Finding the share of O replaced by S at which BaO (NiAs type) attains a chosen volume per atom

This section concerns the share of O replaced by S needed for the volume per atom of BaO (NiAs type) to reach 20.1 Å³, within a tolerance of 0.6 Å³. I ran PBEsol calculations in VASP at successive settings. Calculations can be carried out only at the following settings: 0, 25, 50, 87.5 and 100 %.

The first run, at 25 %, gave 23.0 Å³. The result is too high, but one point cannot show the direction of change, so I added a run at 0 %. This gave 19.9 Å³. This is close enough to 20.1 Å³ to fall within the tolerance, so no further runs were needed. Between the computed settings, 20.1 Å³ would be reached exactly at approximately 1.6 %.